### Screening crystals that contain antimony for a chosen maximum zone-centre phonon frequency without LO shift

Here 12 crystals that contain antimony are screened for a maximum zone-centre phonon frequency without LO shift of 228 cm⁻¹, with a tolerance of 20 cm⁻¹, by calculating one candidate after the other with r2SCAN+rVV10 in VASP 6.6.1.

The table below lists the bulk modulus for each candidate, taken from earlier calculations.

```json
[
  {"candidate": "NiSb2O6", "structure": "P-31m", "bulk modulus (GPa)": 158.4},
  {"candidate": "InAlSb2", "structure": "P-4m2", "bulk modulus (GPa)": 51.7},
  {"candidate": "GaIn3Sb4", "structure": "P-43m", "bulk modulus (GPa)": 46.7},
  {"candidate": "AlGaSbP", "structure": "Pmm2", "bulk modulus (GPa)": 70.0},
  {"candidate": "GaSb", "structure": "zinc blende", "bulk modulus (GPa)": 54.1},
  {"candidate": "TaFeSb", "structure": "half-Heusler", "bulk modulus (GPa)": 194.2},
  {"candidate": "InSb", "structure": "wurtzite", "bulk modulus (GPa)": 45.2},
  {"candidate": "InBSbP", "structure": "R3m", "bulk modulus (GPa)": 79.8},
  {"candidate": "AlGa2SbP2", "structure": "P3m1", "bulk modulus (GPa)": 75.5},
  {"candidate": "Al2In2SbP3", "structure": "Pm", "bulk modulus (GPa)": 69.9},
  {"candidate": "SnSb", "structure": "rock salt", "bulk modulus (GPa)": 61.2},
  {"candidate": "Al3SbAs2", "structure": "I-4m2", "bulk modulus (GPa)": 70.6}
]
```

Among crystals that contain antimony, earlier results indicate that a higher bulk modulus usually goes with a higher maximum zone-centre phonon frequency without LO shift. That trend is used to guide the search.

1. For the first candidate, NiSb2O6, the calculated maximum zone-centre phonon frequency without LO shift is 671 cm⁻¹.
2. That is too high, so the next candidate should have a bulk modulus that is lower: GaIn3Sb4, with 46.7 GPa. It gives 194 cm⁻¹.
3. Following a linear estimate based on the last two results, a bulk modulus near 54.7 GPa should hit the target. Among the candidates left, GaSb (54.1 GPa) is nearest and gives 224 cm⁻¹.

Since this meets the target value 228 cm⁻¹, the search is finished.